Task: find the biaxial strain in the (110) plane at which the density of Tl2Te5 (I4/m) reached 7.54 g/cm³, within 0.02 g/cm³. Calculations were run with PET-OMat-S+D3(BJ) in UPET 0.3.1. Only the settings -1.6, -0.8, 0, +0.8 and +1.6 % were available for runs.

A first calculation at 0 % gave 7.36 g/cm³. Since the value was too low and stretching a crystal usually lowers its density, the setting was moved to −1.6 %. That run gave 7.54 g/cm³. That met the target within the tolerance. The search was closed after two runs.